# Selection of a crystal by minimum direct gap from crystals that contain cadmium

The question is which of 11 crystals that contain cadmium has a minimum direct gap of 0.49 eV, within 0.07 eV. The minimum direct gap is calculated with TASK in GPAW 26.7.0, one candidate at a time. All calculations start from geometries that had been relaxed with PBEsol.

The mean atomic mass of each candidate is already known and is listed in the following table.

```
candidate     structure  mean atomic mass (u)
ZnCd3S4           P-43m                    66
ZnCdSe2             R3m                    84
Mg3Cd3Sb4         P-42m                    90
BaCd2P2           P-3m1                    85
Cd3HgS4            P3m1                    83
CdSnSeS             R3m                    86
Cd6TeSe3S2         P31m                    92
HgCdSe2            P3m1                   118
CdHg2Te2S          Imm2                   133
CdHgTeS            P3m1                   118
NaLaZn2Cd2P4         Pm                    64
```

In earlier results for crystals that contain cadmium, the minimum direct gap mostly falls as the mean atomic mass rises, and this relation guided which candidate came next.

1. The first candidate is HgCdSe2, whose minimum direct gap comes out as 0.77 eV.
2. As the value is above the target, CdHg2Te2S is chosen next for its higher mean atomic mass of 133 u, and it gives 0.48 eV.

CdHg2Te2S, at 0.48 eV, fulfils the requirement, completing the search after two runs.